# The density of ZrHfNb2O8 (P2/m) as a function of strain along [001] under uniaxial stress, with a search for a target value

At which strain along [001] under uniaxial stress does the density of ZrHfNb2O8 (P2/m) reach 7.434 g/cm³, within 0.004 g/cm³? I answer this with PET-OMat-S calculations in UPET 0.3.1. My calculations cover -1.6, -0.8, 0, +0.8 and +1.6 % and nothing else.

At +0.8 %, the first result is 7.408 g/cm³.

Because stretching a crystal usually lowers its density and the current value is too low, the next setting to try is 0 %. It gives 7.434 g/cm³. With this, the search is done. The result is within the tolerance, and it took two runs.